This search goes through 11 films with (10-10) faces that contain oxygen to find one with a work function of 4.49 eV, within 0.10 eV. The work function is calculated with PBEsol in the unnamed plane-wave code, one candidate at a time. The table below collects the mean nearest-neighbour distance for all candidates, known from earlier calculations.

| candidate | crystal structure | film | mean nearest-neighbour distance (Å) |
|---|---|---|---|
| CdCoO2(10-10) | R-3m | 4.4 Å | 1.9662 |
| Hf2CO(10-10) | R-3m | 4.7 Å | 2.1159 |
| ZrO(10-10) | P-62m | 16.7 Å | 2.1702 |
| NaCr2Ag3O4(10-10) | – | 10 Å, Na at the surface | 2.0326 |
| Cr2CuAg3O4(10-10) | – | 10 Å, Cu at the surface | 2.0131 |
| CrAg2O2(10-10) | – | 10 Å, Ag at the surface | 2.0360 |
| GaCuO2(10-10) | R-3m | 6.9 Å | 1.8392 |
| Mg3NiO4(10-10) | – | 12 Å, Ni at the surface | 1.9462 |
| Ti6NO(10-10) | P-31c | 8.9 Å | 2.0262 |
| AlAgO2(10-10) | R-3m | 5.8 Å | 1.8898 |
| MgCdO2(10-10) | R-3m | 4.5 Å | 2.0017 |

Here a trend helps: among films with (10-10) faces that contain oxygen, a larger mean nearest-neighbour distance mostly goes with a smaller work function, according to earlier results. This guides which candidate to try next.

As a first try, Hf2CO(10-10) gives 3.85 eV. Because the result is too low, we choose CrAg2O2(10-10), whose mean nearest-neighbour distance of 2.0360 Å is smaller. Its result is 4.50 eV. This is the crystal we were looking for, so the search is finished.